# Search for a given band gap in crystals that contain zinc

Which of 10 crystals that contain zinc reaches a band gap of 3.06 eV, within 0.10 eV? mBJ calculations in VASP 6.6.1 test one candidate at a time. Before these calculations, the crystal structures had been relaxed with r2SCAN.

The table gives the known mean atomic mass for every candidate.

| candidate | structure | mean atomic mass (u) |
|---|---|---|
| CsZnAs3O6 | R3 | 47.19 |
| ZnSnP2 | I-42d | 61.51 |
| Ca5ZnO6 | P2/m | 30.15 |
| InGaZnO4 | R3m | 44.85 |
| ZnCdO2 | P3m1 | 52.45 |
| MgZnGe2O4 | Cm | 37.37 |
| Zn6Te5S | P31m | 88.53 |
| ZnCd5Se6 | C2/m | 91.77 |
| MgZnTe2 | Cm | 86.22 |
| ZnAg2GeTe2Se2 | P1 | 95.86 |

The choice is guided by earlier results for crystals that contain zinc: a higher mean atomic mass has mostly come with a smaller band gap.

1. First candidate: Ca5ZnO6, with a band gap of 5.40 eV.
2. The result is too high. Next comes ZnSnP2, whose mean atomic mass is higher (61.51 u). It gives 1.63 eV.
3. The linear estimate from the last two results is a mean atomic mass of about 49.61 u. The closest remaining candidate is CsZnAs3O6, at 47.19 u: 4.40 eV.
4. A straight line through the last two results puts the target at a mean atomic mass of about 54.12 u. Of those left, ZnCdO2 comes nearest (52.45 u) and gives 1.76 eV.

Outcome: none. By the search rule and the results so far, the mean atomic mass should lie between 47.19 u and 52.45 u. No remaining candidate has a mean atomic mass in that interval. The nearest value came from ZnCdO2 (1.76 eV).